Which of 14 crystals that contain bismuth has a minimum direct gap of 1.15 eV, within 0.10 eV? To answer this, candidates are calculated one after another using r2SCAN+rVV10 in VASP 6.6.1. Prior to these calculations, all structures had been relaxed using PBEsol.

Each candidate's mean atomic mass is known beforehand and is given in the table below.

```
candidate   structure  mean atomic mass (u)
AlBiO3            R3c                    57
AlGaBi2O6          R3                    61
BiSbSe3          Pnma                   114
LuYBi2O6         P3m1                    78
BiSbTe3          Pnma                   143
LuAl2BiO6      P4/mmm                    53
Pb7Bi4Se13       C2/m                   138
BiSbS3           Pnma                    85
Bi2O3            R-3c                    93
NaTi2BiO6      P4/mmm                    42
AgBiSe2          R-3m                   119
Ca3BiPO8          R3m                    38
LuGa2BiO6       P-3m1                    62
ScBiO3             Cc                    60
```

Earlier results for crystals that contain bismuth show that those with a higher mean atomic mass mostly have a smaller minimum direct gap, and this guides the choice of candidates.

First to be calculated is Bi2O3, with a minimum direct gap of 2.86 eV.

With the value above the target, a candidate with a higher mean atomic mass is needed, and BiSbTe3 (143 u) gives 0.60 eV.

Linear estimate from the last two results: mean atomic mass about 131 u. Closest remaining candidate: Pb7Bi4Se13, at 138 u. Result: 0.70 eV.

Since the result is below the target, AgBiSe2 is chosen next for its lower mean atomic mass of 119 u. Its result is 1.09 eV.

That matches the target of 1.15 eV to within tolerance, so this crystal is the one sought, found after four runs.